Of 14 crystals that contain hafnium, which reaches a formation energy of -2.37 eV/atom (tolerance 0.10 eV/atom)? Each candidate is calculated in turn with PBE in CP2K 2026.2. Candidates and their volume per atom from prior calculations:

```
candidate     structure  volume per atom (Å³)
ZrHfMo4N6          P3m1                 10.71
Zr3Hf2O10          R-3m                 10.98
La4Hf3O12           R-3                 13.78
Zr3HfSe8          I-42m                 24.53
ZrHfSiGeO8          I-4                 10.35
Hf2Si            I4/mcm                 18.74
Zr2HfSn3O9         Cmmm                 14.52
HfSiGe3SnAs8         Pm                 27.09
ZrHf2TiN4         I-4m2                 11.35
HfVO4              R-3m                  9.91
HfSn3TeSe2S5         P1                 26.65
ZrHf3SiCN2           P1                 14.31
Sr2ZrHfO6          I4/m                 14.12
HfTiCO           P4/mmm                 11.00
```

Guide for the search: in crystals that contain hafnium, earlier results pair a larger volume per atom mostly with a higher formation energy.

1. First candidate: ZrHfSiGeO8, with a formation energy of -2.79 eV/atom.
2. A larger volume per atom should raise the result. Candidate La4Hf3O12 (13.78 Å³) gives -3.52 eV/atom.
3. Against the rule of thumb, La4Hf3O12 lands further from the target. The volume per atom alone does not decide the result. Since the value is below the target, Hf2Si follows, with its larger volume per atom of 18.74 Å³. It gives -0.81 eV/atom.
4. From a linear estimate the target lies at a volume per atom of about 15.88 Å³. Zr2HfSn3O9, with 14.52 Å³, comes nearest of those left and gives -2.38 eV/atom.

The target was -2.37 eV/atom, and this crystal meets it. Search stopped after four runs.